Picking a crystal from films with (100) faces by its work function

Using PBEsol in GPAW, we calculate the work function of 9 films with (100) faces one by one until a value of 3.11 eV, within 0.08 eV, turns up.

We start from the mean nearest-neighbour distance of each candidate, known from earlier calculations:

| candidate | crystal structure | film | mean nearest-neighbour distance (Å) |
|---|---|---|---|
| TaW(100) | Cmmm | 4.8 Å | 2.647 |
| NbW(100) | Cmmm | 11.2 Å | 2.698 |
| KZnBi(100) | P4/nmm | 9.4 Å | 2.973 |
| NiPtW(100) | Imm2 | 5.4 Å | 2.495 |
| Ba2Bi(100) | I4/mmm | 7.8 Å | 3.551 |
| CoPtSiGe(100) | Pmn2_1 | 8.7 Å | 2.317 |
| HfNiGe2(100) | Pmn2_1 | 3.9 Å | 2.403 |
| LaRu2Si2(100) | I4/mmm | 4.2 Å | 2.461 |
| RuO2(100) | rutile | 6.7 Å | 1.901 |

The choice is guided by earlier results for films with (100) faces, where a larger mean nearest-neighbour distance mostly went along with a smaller work function. First up is LaRu2Si2(100), which gives 4.19 eV. The last value is too high. A larger mean nearest-neighbour distance points to NbW(100), at 2.698 Å, which gives 4.00 eV. The value is above the target. A larger mean nearest-neighbour distance is therefore sought, and KZnBi(100) (2.973 Å) is calculated next, giving 3.07 eV. This is the crystal we were looking for, so the search ends here.